For ZnTe (P6_3mc), the question is which strain along [0001] under uniaxial stress gives a minimum direct gap of 1.294 eV, within 0.003 eV. Calculations with rev-vdW-DF2, run in VASP 6.6.1, are used to answer it. Before these calculations, the structures had been relaxed with another method, PBEsol. For this question, results exist at -1, -0.5, 0, +0.5 and +1 % only.

We begin at 0 %, where the calculation gives 1.264 eV. Too low so far. A second point is needed to see the direction, and the run at -1 % gives 1.301 eV. With the target bracketed by the runs at -1 % and 0 %, the next setting is -0.5 %, between them. This gives 1.293 eV. The value is within the tolerance, which completes the search after three runs.